**Which of the crystals that contain chlorine reaches a target elastic constant C12**

To identify which of 15 crystals that contain chlorine has an elastic constant C12 of 83.03 GPa within 3.00 GPa, we calculate the candidates one at a time with PET-OMAD-S+D3(BJ) in UPET 0.3.1.

For each candidate, the volume per atom is known from earlier calculations and appears in the table below.

| candidate | structure | volume per atom (Å³) |
|---|---|---|
| Zn2NCl | P3m1 | 15.696 |
| CaCl2 | fluorite | 23.352 |
| YScCl6 | R3 | 26.007 |
| Zn2NCl | R3m | 15.679 |
| SrCl2 | fluorite | 26.496 |
| KAuCl4 | I4/mcm | 26.508 |
| Zn2PCl | P3m1 | 20.816 |
| MgCl2 | R-3m | 20.976 |
| BaCl2 | fluorite | 30.651 |
| Cs2Sn2Br3Cl3 | P4mm | 34.416 |
| Mg4AsBr3Cl2 | P-62m | 25.206 |
| Mg4AsCl5 | P-62m | 23.904 |
| MgCl2 | CdI2 type | 20.935 |
| CuCl | zinc blende | 17.863 |
| CsRbSn2Cl6 | P4/mmm | 32.113 |

Earlier results for crystals that contain chlorine show that those with a larger volume per atom mostly have a lower elastic constant C12, and this trend guides the choice among the candidates.

A first calculation for Mg4AsBr3Cl2 gives 43.06 GPa.

The value falls short of the target, and we choose Zn2NCl (P3m1), whose volume per atom is smaller at 15.696 Å³. It gives 83.24 GPa.

This crystal is the one sought, and the search ends.